Locating a desired minimum direct gap among crystals of space group P2_1

The aim was to identify which of 12 crystals of space group P2_1 had a minimum direct gap of 5.24 eV within 0.09 eV. Candidates were calculated one after the other with HSE06@PBE in GPAW. Prior to these calculations, the structures were relaxed with PBEsol.

The mean atomic mass, already known for every candidate, is listed in the following table.

| candidate | mean atomic mass (u) |
|---|---|
| AlInBN3 | 32.4 |
| Cd3S3O10 | 37.1 |
| Na5AlSe2S2 | 36.4 |
| SnCO4 | 32.5 |
| Cd3Te3O10 | 55.0 |
| Cd3Se3O10 | 45.9 |
| SnO2 | 50.2 |
| AlGaO3 | 28.9 |
| Na5YSe2S2 | 42.6 |
| AlGaInN3 | 42.3 |
| GeCO4 | 24.8 |
| Cd2SiGeN4 | 47.7 |

Earlier results for crystals of space group P2_1 showed that those with a higher mean atomic mass mostly had a smaller minimum direct gap. This trend guided the choice of candidates.

The search started with AlGaInN3 and obtained 2.86 eV. The result fell short of the target, so a candidate with a lower mean atomic mass was calculated next. For GeCO4, with 24.8 u, the result was 5.88 eV. The last two results, joined by a straight line, pointed to a mean atomic mass of about 28.5 u. Among those left, AlGaO3 was closest at 28.9 u, and it gave 5.18 eV. This value fell within the tolerance, so the crystal was accepted and the search was concluded.